The aim here is to find the biaxial strain in the (001) plane for which InP (zinc blende) has a band gap of 0.32 eV, within 0.01 eV, using PBE calculations in Elk 10.4.9. Runs are limited to -1, 0, +1 and +2 %, and no intermediate settings are available.

At 0 %, the starting point, the result is 0.44 eV.

This is too high, and a single run does not show which way to go, so a second run is made at -1 %. It gives 0.45 eV.

The direction was wrong, so the search continues on the other side, at +1 %. It yields 0.32 eV.

The deviation from the target is now within the tolerance. In all, three runs were made.